To find the crystal among 10 crystals of space group Pmn2_1 whose formation energy is -0.362 eV/atom, within 0.010 eV/atom, the candidates were calculated one by one with VASP at the r2SCAN level.

From earlier calculations, the mean nearest-neighbour distance is available for every candidate, as shown in the following table.

| candidate | mean nearest-neighbour distance (Å) |
|---|---|
| HfNiSi2 | 2.440 |
| AlInSbAs | 2.569 |
| In3AsP2 | 2.569 |
| TiNiSi2 | 2.403 |
| Ga2In4Sb3As3 | 2.617 |
| Al2AsP | 2.391 |
| Ga2InSbAsP | 2.479 |
| GaInAsP | 2.429 |
| TiNbSe4 | 2.531 |
| ZrNiSi2 | 2.446 |

Among crystals of space group Pmn2_1, previous results suggest that when the mean nearest-neighbour distance is larger, the formation energy is mostly higher too, so this relation was used to select candidates.

The first calculation was done for GaInAsP, and the result is -0.417 eV/atom.

The value is below the target, so the search moves to a candidate with a larger mean nearest-neighbour distance. This is ZrNiSi2, whose mean nearest-neighbour distance is 2.446 Å, and it gives -0.644 eV/atom.

The value for ZrNiSi2 moved away from the target instead of toward it, so the mean nearest-neighbour distance is not the whole story, and further candidates were tried. Since the result is too low, I chose a crystal with a larger mean nearest-neighbour distance next, namely TiNbSe4 (2.531 Å), and it gives -0.988 eV/atom.

This does not fit the rule of thumb, since the result for TiNbSe4 is further from the target, which means that more than the mean nearest-neighbour distance is involved, and the search continues. Since the result is too low, I chose a crystal with a larger mean nearest-neighbour distance next, namely AlInSbAs (2.569 Å), and it gives -0.356 eV/atom.

As this falls within the allowed deviation from -0.362 eV/atom, this crystal is the one that was sought, and the search stopped here.